### Finding a crystal with a target elastic constant C11 among crystals of space group R3m

Which of 11 crystals of space group R3m has an elastic constant C11 of 316 GPa, within 10 GPa? We calculate the elastic constant C11 one candidate at a time with SevenNet-0 in SevenNet. Known values of the mean nearest-neighbour distance, from earlier calculations, are as follows:

```json
[
  {"candidate": "In7Sb2P5", "mean nearest-neighbour distance (Å)": 2.61},
  {"candidate": "Si3GeSnC3", "mean nearest-neighbour distance (Å)": 1.96},
  {"candidate": "Ga7Sb2P5", "mean nearest-neighbour distance (Å)": 2.40},
  {"candidate": "Al4InN5", "mean nearest-neighbour distance (Å)": 1.92},
  {"candidate": "LaLuPCl", "mean nearest-neighbour distance (Å)": 2.77},
  {"candidate": "Cd3PbTe4", "mean nearest-neighbour distance (Å)": 2.90},
  {"candidate": "CaTiO2F2", "mean nearest-neighbour distance (Å)": 2.08},
  {"candidate": "Al7Sb2P5", "mean nearest-neighbour distance (Å)": 2.40},
  {"candidate": "Sc4InN5", "mean nearest-neighbour distance (Å)": 2.12},
  {"candidate": "Al2GaIn2P5", "mean nearest-neighbour distance (Å)": 2.42},
  {"candidate": "TiSiC2", "mean nearest-neighbour distance (Å)": 1.94}
]
```

Among crystals of space group R3m, a larger mean nearest-neighbour distance has mostly gone with a lower elastic constant C11 in earlier results, and the search uses this as a guide. Starting with Al7Sb2P5, we obtain 115 GPa. To raise the value, the next candidate has a smaller mean nearest-neighbour distance. This is Al4InN5 at 1.92 Å, giving 321 GPa. This is within the tolerance, so this crystal is the one sought.